Selecting among crystals of space group Pmmm by transverse speed of sound

The goal is a transverse speed of sound of 2.01 km/s, within 0.08 km/s, and the candidates are 11 crystals of space group Pmmm. Calculations with SevenNet-0 in SevenNet are done for one candidate at a time. For each candidate, the mean nearest-neighbour distance has been calculated before. These values are collected in the table below.

<table>
<tr><th>candidate</th><th>mean nearest-neighbour distance (Å)</th></tr>
<tr><td>Fe2Ni5Pt</td><td>2.4876</td></tr>
<tr><td>KNaTaNbO6</td><td>2.1704</td></tr>
<tr><td>Fe2Ni5Cu</td><td>2.4776</td></tr>
<tr><td>GeSnO4</td><td>1.9732</td></tr>
<tr><td>Cs2CdPbBr3Cl3</td><td>2.9913</td></tr>
<tr><td>Mn2PdPt</td><td>2.7068</td></tr>
<tr><td>FeNiAuPt</td><td>2.6584</td></tr>
<tr><td>Co2PdPt</td><td>2.6462</td></tr>
<tr><td>HfTa3O8</td><td>2.0378</td></tr>
<tr><td>FeCoPd2</td><td>2.6568</td></tr>
<tr><td>Co2NiPt</td><td>2.4697</td></tr>
</table>

Earlier results for crystals of space group Pmmm show that those with a larger mean nearest-neighbour distance mostly have a lower transverse speed of sound. This guides the choice of candidates.

We start with Fe2Ni5Cu, which gives 2.43 km/s. This is too high, so the next candidate has a larger mean nearest-neighbour distance: Co2PdPt, whose mean nearest-neighbour distance is 2.6462 Å. It gives 2.22 km/s. From the last two results, a straight line reaches the target at a mean nearest-neighbour distance of roughly 2.8148 Å. The remaining candidate closest to this is Mn2PdPt, at 2.7068 Å, and it gives 1.85 km/s. That is too low. A candidate with a smaller mean nearest-neighbour distance is needed, so FeCoPd2 (2.6568 Å) comes next and gives 1.98 km/s. With this result, the search for a crystal near 2.01 km/s is complete.